Which of the 11 films with (100) faces has an ionisation energy of 5.71 eV, within 0.10 eV? We calculate the ionisation energy of one candidate after another with PBE in VASP 6.6.1. The calculations use crystal structures that had already been relaxed with another method, PBEsol. From earlier calculations, the band gap of each candidate is already known, and the values are listed below.

| candidate | crystal structure | film | band gap (eV) |
|---|---|---|---|
| SiO2(100) | rutile | 6.3 Å | 4.7 |
| HfGeO4(100) | Cmmm | 13.0 Å | 1.2 |
| Al2GaInN4(100) | I-4 | 4.6 Å | 0.9 |
| Si3Ge(100) | Fmm2 | 9.7 Å, H-capped | 1.0 |
| Zr2SeO3(100) | – | 10 Å, Se at the surface | 0.7 |
| Ba5P4(100) | Pnma | 8.3 Å | 0.6 |
| GaIn2As3(100) | I-4m2 | 4.2 Å | 1.1 |
| GeSnO4(100) | P-42_1m | 9.2 Å | 1.7 |
| ZrTiO4(100) | Pmn2_1 | 7.8 Å | 3.8 |
| Al2GaAs3(100) | I-4m2 | 8.0 Å | 1.1 |
| BaCO3(100) | C2/m | 10.1 Å | 3.8 |

Among films with (100) faces, a larger band gap has mostly gone together with a higher ionisation energy in earlier results. This trend, which we apply only within films with (100) faces, guides our choice.

For the first candidate, Ba5P4(100), the calculation gives 2.12 eV. The result is too low, so we pick ZrTiO4(100), which has a larger band gap of 3.8 eV. Its calculation gives 7.33 eV. The result is too high, so we pick GeSnO4(100), which has a smaller band gap of 1.7 eV. Its calculation gives 7.95 eV. This goes against the rule of thumb, since GeSnO4(100) lands further from the target. Other things than the band gap matter too, and the search carries on. Since the result is above the target, we turn to a crystal with a smaller band gap, namely Zr2SeO3(100) (0.7 eV). It gives 5.66 eV. This is the crystal we were looking for, so the search ends here after four runs.